# Searching crystals that contain niobium for a target longitudinal speed of sound

We search among 8 crystals that contain niobium for one with a longitudinal speed of sound of 7.912 km/s within 0.100 km/s, computing one candidate at a time with PET-OMAD-S in UPET 0.3.1.

The following table gives the mean nearest-neighbour distance of the candidates, as obtained in earlier calculations.

```
candidate	mean nearest-neighbour distance (Å)
Ta3Nb (Fm-3m)	2.84
TiNbMo2 (P2/m)	2.71
Ta2NbCN2 (P-6m2)	2.22
TiNbAlC (P3m1)	2.31
NbV2B6 (R-3m)	1.93
TiNbCu4 (Amm2)	2.57
Ti3TaNb2C6 (P2/m)	2.16
Ti2Nb2CN3 (P4mm)	2.11
```

Among crystals that contain niobium, a larger mean nearest-neighbour distance has mostly gone together with a lower longitudinal speed of sound in earlier results, and the search makes use of this.

1. For Ta3Nb, the first candidate, we obtain a longitudinal speed of sound of 3.650 km/s.
2. This is too low, so we take a crystal with a smaller mean nearest-neighbour distance next: Ti2Nb2CN3, whose mean nearest-neighbour distance is 2.11 Å. It gives 8.453 km/s.
3. A straight line through the last two results puts the target at a mean nearest-neighbour distance of about 2.19 Å. Among the remaining candidates Ti3TaNb2C6 comes nearest (2.16 Å), and it gives 7.774 km/s.

After three runs, we stop the search. Judging from the results and the rule that guides the search, the wanted crystal has a mean nearest-neighbour distance between 2.11 Å and 2.16 Å. No remaining candidate has a mean nearest-neighbour distance in this interval. Of the computed crystals, Ti3TaNb2C6 comes closest, with 7.774 km/s.